**Tuning the mean nearest-neighbour distance of WN (WC type) by thickness of a film with (11-20) faces**

Goal: find the thickness of a film with (11-20) faces at which WN (WC type) has a mean nearest-neighbour distance of 2.1208 Å, within 0.0030 Å. We use PBEsol calculations in Quantum ESPRESSO 7.5. The data set covers 5.7, 8.5, 11.4 and 14.2 Å and no other settings.

At 11.4 Å, the first run gives 2.1321 Å.

This is too high. One run does not show which way to go, so a second run is made at 8.5 Å. It gives 2.1195 Å. This matches the target of 2.1208 Å within the tolerance. The search stops after two runs.